## The Fermi velocity of AlNi (CsCl type) and the shear strain between [001] and [110] that delivers it

Calculations with MVS, run in VASP, are used to find the shear strain between [001] and [110] that brings the Fermi velocity of AlNi (CsCl type) to 7.168 ×10⁵ m/s, allowing 0.006 ×10⁵ m/s either way. The structures used here come from an earlier relaxation with r2SCAN, a different method from the one used for the values. The choice is limited, as the calculations can be carried out only at 0, +2.25, +4.5 and +6.75 %.

Starting at 0 %, we obtain 7.056 ×10⁵ m/s. The search began at an extreme setting, and the result came out too low. That leaves settings on one side only. Trying +2.25 % next gives 7.072 ×10⁵ m/s.

The change was in the right direction, though too small. Pushing on to +4.5 % gives 7.115 ×10⁵ m/s. On a straight line through the last two points, the target falls at about +7.3 %. The closest setting we can use is +6.75 %, and it yields 7.172 ×10⁵ m/s. The result is within the tolerance, so the search finishes after four runs.